# Searching films with (11-20) faces for a chosen surface energy

We are looking for a crystal with a surface energy of 1.559 J/m², within 0.050 J/m², among 10 films with (11-20) faces. The surface energy of each candidate is calculated with PBE in VASP 6.6.1, one by one. From previous calculations, the candidates have these values of mean nearest-neighbour distance:

```
candidate,crystal structure,film,mean nearest-neighbour distance (Å)
Mg4SiGe(11-20),R-3m,6.8 Å,2.73
Al3GaAs3P(11-20),R3m,6.0 Å,2.43
Zn5Te2Se2S(11-20),R3m,6.2 Å,2.44
HfSiC2(11-20),R3m,6.6 Å,1.92
Al3Ga2SbAs4(11-20),R3m,4.1 Å,2.45
SrTiNi2Sb2(11-20),R3m,8.6 Å,2.51
AgSbTe2(11-20),R-3m,4.4 Å,2.74
Cu(11-20),hcp,7.7 Å,2.50
LiCoO2(11-20),R-3m,4.3 Å,1.89
B3SbP2(11-20),P3m1,8.5 Å,1.99
```

For films with (11-20) faces, earlier results show that mean nearest-neighbour distance and surface energy tend to move in opposite directions: a larger mean nearest-neighbour distance mostly means a lower surface energy. We use this to pick the next candidate. First up is B3SbP2(11-20), and its surface energy is 1.165 J/m². The value lies below the target. A crystal with a smaller mean nearest-neighbour distance should help, so LiCoO2(11-20) (1.89 Å) is next, giving 2.039 J/m². The last two results, joined by a straight line, reach the target at a mean nearest-neighbour distance of about 1.94 Å. Among the remaining crystals, HfSiC2(11-20) is nearest with 1.92 Å, giving 1.515 J/m². That matches the target of 1.559 J/m², so this crystal is the one the search was after.